Problem: find the biaxial strain in the (100) plane for which the strain normal to the plane of Zn3CdO4 (Cm) equals −0.969 % within a tolerance of 0.200 %. Calculations use MACE-MPA-0 in MACE. Consider only -2, -1, +1 and +2 %, since runs at any other setting are not possible here.

Start with −2 %. The result is 1.939 %. With the value too high, the next setting is chosen on the side indicated by the fact that a crystal that is stretched in a plane usually gets thinner across it. This is −1 %, and the result is 0.989 %.

The line through the two most recent results meets the target at roughly +1.1 %. Rounded to an available setting, this is +1 %, giving −1.015 %. This meets the target of −0.969 % within the tolerance. The search ends after three runs.